Calculations with SevenNet-l3i5 in SevenNet 0.13.0 were run on 8 crystals of space group P4/mmm, one at a time, to find one whose density reached 6.18 g/cm³ within 0.10 g/cm³. Before the runs, the mean atomic mass of all candidates was available, as follows.

```
candidate   mean atomic mass (u)
ScVNi2                     53.32
NbRhIr2                   145.06
ZrTiGe2O6                  38.03
Ca3MgO4                    26.07
Mg2AgAu                    88.36
TiCd2SiO6                  39.68
Sr2TiTaSe6                 87.79
CoMoSi4                    44.54
```

Among crystals of space group P4/mmm, a higher mean atomic mass had mostly gone with a higher density in earlier results. The search was steered by this.

First candidate: Mg2AgAu. Its density came out as 8.03 g/cm³.

The last result was above the target. Next was ScVNi2, chosen for its lower mean atomic mass of 53.32 u, and it gave 6.27 g/cm³.

That matched the target of 6.18 g/cm³ within the tolerance, and the search among crystals stopped here.